We used SIESTA 5.4.2 with optB88-vdW to work out which strain along [1-100] under uniaxial stress gave Ga4TeSeS2 (P3m1) a volume per atom of 25.562 Å³, allowing 0.020 Å³ either way. Only the settings -2, -1, 0, +1 and +2 % are admissible for the calculations.

Our first try was at −1 %, which came out at 25.236 Å³. At this point the value was too low. We knew that stretching a crystal usually gives it more volume, so we moved to +1 %, which gave 25.490 Å³. We drew a straight line through the last two points, which hit the target near +1.6 %. We ran at +2 %, the closest setting we had, and got 25.610 Å³. In the end no setting worked. The target of 25.562 Å³ lay between the results for +1 % and +2 %, which were neighbours, but neither result fell within the tolerance. The closer one was +2 %, with 25.610 Å³. A straight line between the two results reached the target at about +1.6 %.